At which biaxial strain in the (010) plane does the in-plane stress of YGa9In2N12 (P1) come to 7.323 GPa, within 0.800 GPa? The question was answered with PBE calculations carried out in the unnamed code. Runs are available at -3, -1.5, +1.5 and +3 % and at no other settings, which means the setting in question can only be one of these.

A first calculation at +1.5 % yields 4.047 GPa.
It is known that more stretching needs more tensile stress. With the current value too low, this pointed the search toward +3 %, and the run there gave 7.784 GPa.
The result is within the tolerance of the target, which concludes the search.